Using PBEsol in Quantum ESPRESSO, we calculate the linear thermal expansion coefficient at 300 K of 10 crystals that contain germanium one by one until we find a linear thermal expansion coefficient at 300 K of 15.27 ×10⁻⁶/K within 0.40 ×10⁻⁶/K.

The table below lists the bulk modulus for each candidate, taken from earlier calculations.

```
candidate              bulk modulus (GPa)
HfGeO4 (I4_1/a)                     233.1
MgGeN2 (I-42d)                      155.3
ZrHfGe2O8 (I-4)                     228.6
CaMgGe (half-Heusler)                44.2
RuWGe2 (Heusler)                    226.0
Li2Al2SiGe (P-4m2)                   62.8
YGe (Cmcm)                           87.3
Si3GeO8 (Cmmm)                      277.4
LiInGe (half-Heusler)                49.3
NiSiGe (half-Heusler)               142.5
```

Earlier results for crystals that contain germanium show that those with a higher bulk modulus mostly have a smaller linear thermal expansion coefficient at 300 K. We use this to decide which candidate to try next. For ZrHfGe2O8, the first crystal we calculate, the linear thermal expansion coefficient at 300 K is 4.40 ×10⁻⁶/K. The result is below target, so CaMgGe, with a lower bulk modulus of 44.2 GPa, is next. It gives 15.23 ×10⁻⁶/K. We have found the crystal we were looking for, after two runs.